## A wanted band gap among crystals of three elements

A band gap of 1.04 eV is wanted, within 0.20 eV. The candidates are 10 crystals of three elements. Each is calculated in turn, with SCAN+rVV10 in VASP 6.6.1. Relaxation of the structures was done beforehand, with PBEsol. The mean atomic mass is already known for each candidate. It is listed below.

| candidate | structure | mean atomic mass (u) |
|---|---|---|
| YScO3 | Pnma | 36.37 |
| HfTiRu3 | P4mm | 105.91 |
| NiWO4 | P2/c | 51.09 |
| GdScO3 | Pnma | 50.04 |
| ZnSnP2 | I-42d | 61.51 |
| Ag6TeO6 | R-3 | 66.99 |
| MnInPd2 | Heusler | 95.65 |
| In2Fe4Co | R-3m | 73.14 |
| Co3Ni2Cu3 | P2/m | 60.60 |
| HfTiCu3 | P4mm | 83.40 |

For crystals of three elements, earlier results indicate that a higher mean atomic mass mostly goes with a smaller band gap. The candidates are chosen with this in mind.

First, MnInPd2 is calculated. The result is 0.00 eV. The value is too low. The next candidate, HfTiCu3, has a lower mean atomic mass (83.40 u). For it, 0.00 eV is obtained. The result is too low. A lower mean atomic mass is therefore sought. In2Fe4Co is chosen (73.14 u), and it gives 0.00 eV. Too low a value is found. Next comes ZnSnP2, whose mean atomic mass is lower, at 61.51 u. The result is 1.14 eV. This crystal is accordingly the one looked for, and no further crystals are examined.